# Selecting from films that contain tin by their surface energy

Which of 11 films that contain tin has a surface energy of 1.171 J/m², within 0.050 J/m²? We calculate the surface energy for one candidate at a time with MACE-MPA-0 in MACE.

The table below gives the mean nearest-neighbour distance for each candidate, as obtained in earlier calculations.

```
candidate          crystal structure    film  mean nearest-neighbour distance (Å)
SrSnP(100)                    P4/nmm   6.5 Å                               2.6440
Ti3Sn(001)                      Cmcm   9.5 Å                               2.8352
GeSn(100)                       C2/m   8.1 Å                               2.7049
CdSnSb2(11-20)                   R3m   4.7 Å                               2.8163
SnAs(110)                  rock salt   8.1 Å                               2.7553
HfZn2SnO6(010)                P2_1/c  10.7 Å                               2.0017
Cu3AuSn4(10-10)                P-3m1  10.8 Å                               2.6334
SnPb2Te2Se(11-20)              P-3m1   8.9 Å                               2.9488
ZnSnSb2(11-20)                   R3m   6.7 Å                               2.7074
PdSn(100)                       Pnma   6.2 Å                               2.6875
GeSnO4(001)                  P-42_1m  18.3 Å                               1.9435
```

Within films that contain tin, earlier results show the mean nearest-neighbour distances and surface energies mostly moving in opposite directions, with a larger mean nearest-neighbour distance usually meaning a lower surface energy. This is what guides our choice.

ZnSnSb2(11-20) goes first, with a surface energy of 0.343 J/m².

Since this falls short, the next candidate should have a smaller mean nearest-neighbour distance. We take HfZn2SnO6(010), with 2.0017 Å, and get 1.015 J/m².

The value is too low. GeSnO4(001) has a smaller mean nearest-neighbour distance, namely 1.9435 Å, so it comes next, giving 2.076 J/m².

No untried candidate has a mean nearest-neighbour distance between 1.9435 Å and 2.0017 Å, which is where the results so far and the search rule place the wanted crystal. The search therefore closes here, after three runs, with HfZn2SnO6(010)'s 1.015 J/m² as the closest result.